The band gap of 12 crystals of four elements is to be calculated with HSE06 in VASP 6.6.1, one candidate at a time, until one meets 1.81 eV within 0.20 eV. Before these calculations, the structures had been relaxed with PBE.

The candidates and their known mean atomic mass are listed below.

```
candidate   structure  mean atomic mass (u)
Mn2ZnCdSe4         Pm                  75.4
AlGaBN3          P3m1                  24.9
ScAl2InN4          Pm                  33.7
AlGaPN            R3m                  35.4
Si2GeCO8           P3                  22.4
LuScSi2O7          C2                  35.3
Zn2HgSn3P6      P-4m2                  72.8
TiTaGaO6       P4_2nm                  43.8
ScGa3In2N6         Pm                  47.3
Pb3TeSeS         P3m1                 143.4
Sc2AlGaN4      P4/mmm                  30.3
Rb2InAuBr6      Fm-3m                  96.2
```

Since earlier results for crystals of four elements show a higher mean atomic mass mostly accompanying a smaller band gap, the search among them relied on this tendency.

1. For the first candidate, Rb2InAuBr6, the calculation gives 0.00 eV.
2. The result is below the target, so Zn2HgSn3P6, with a lower mean atomic mass of 72.8 u, is calculated next and gives 0.76 eV.
3. A linear estimate from the last two results places the target near a mean atomic mass of 40.5 u, so we take TiTaGaO6, the closest remaining candidate at 43.8 u, which yields 3.38 eV.
4. Following a linear estimate of about 61.2 u for the mean atomic mass, we choose ScGa3In2N6, the closest remaining candidate at 47.3 u, and obtain 1.71 eV.

With 1.71 eV, ScGa3In2N6 meets the target of 1.81 eV, and the search ends after four runs.